Runs with EAM in LAMMPS 22 Jul 2025 determine at which biaxial strain in the (0001) plane the volume per atom of NiAu (R-3m) comes to 14.132 Å³, within 0.020 Å³. Runs can be made at -3, -2, -1 and 0 % and at no other settings.

The run at 0 % comes first and gives 14.273 Å³. The value so far is too high. Since stretching a crystal usually gives it more volume, the next setting is −1 %, which gives 14.141 Å³. With the target of 14.132 Å³ met within tolerance, no further run is needed. The search took two runs.